The aim is to find, among 13 crystals of space group Fm-3m, one with a minimum direct gap of 1.3 eV, to within 0.1 eV. The minimum direct gap is calculated with SCAN in VASP, one candidate at a time. The table sets out the formation energy of every candidate, as known from earlier calculations.

```
candidate  formation energy (eV/atom)
Rb2SnCl6                       -1.744
Ba2ZrTiO6                      -3.594
KYSn2O6                        -2.201
Sr2ZrPbO6                      -2.753
LaTaSn2O6                      -2.225
SrCaTi2O6                      -3.508
SrCaZr2O6                      -3.561
HfTiPb2O6                      -2.705
LaCl3                          -2.456
BaSrHf2O6                      -3.746
ZrHfPb2O6                      -2.774
Rb2PbCl6                       -1.540
SrCaHf2O6                      -3.666
```

Earlier results suggest that, within crystals of space group Fm-3m, the minimum direct gap is mostly smaller where the formation energy is higher. This informs the next choice. First comes LaTaSn2O6. Its minimum direct gap is 1.5 eV. Above target. Next is KYSn2O6, whose formation energy is higher, at -2.201 eV/atom. It returns 2.4 eV. The result for KYSn2O6 moved away from the target, against the rule of thumb, so the formation energy is not all that counts. The search continues. As the value is above the target, Rb2PbCl6 is chosen next for its higher formation energy of -1.540 eV/atom. It yields 1.3 eV. The result is close enough to the target, and the search among crystals stops here.